We sought the biaxial strain in its plane at which the mean nearest-neighbour distance of Al2SeS (single layer) reaches 2.4474 Å, within 0.0020 Å, using revPBE calculations in GPAW 26.7.0. Runs can be carried out only at 0, +1, +2 and +3 %, with no intermediate settings.

The search starts at 0 % with a result of 2.4149 Å. It is known that stretching a crystal usually moves its atoms apart. As the value reached so far is too low, the search moves to the side this points to, where +1 % gives 2.4260 Å. The linear estimate based on the last two runs is about +2.9 %, and the closest setting that can be used, +3 %, gives 2.4488 Å. This value is within the tolerance, so the search ends after three runs.